At which biaxial strain in the (001) plane does the volume per atom of Cu3AuSn4 (P2/m) reach 19.432 Å³, to within 0.010 Å³? We answer this with PBEsol calculations in VASP. Runs are possible only at the following settings: 0, +0.5, +1 and +1.5 %.

Starting at 0 %, we get 19.374 Å³. So far the result is too low, and stretching a crystal usually gives it more volume. That points to +0.5 % as the next setting. It gives 19.438 Å³. That is within the tolerance, which ends the search after two runs. Between the runs, exactly 19.432 Å³ is reached at about +0.453 %, by interpolation.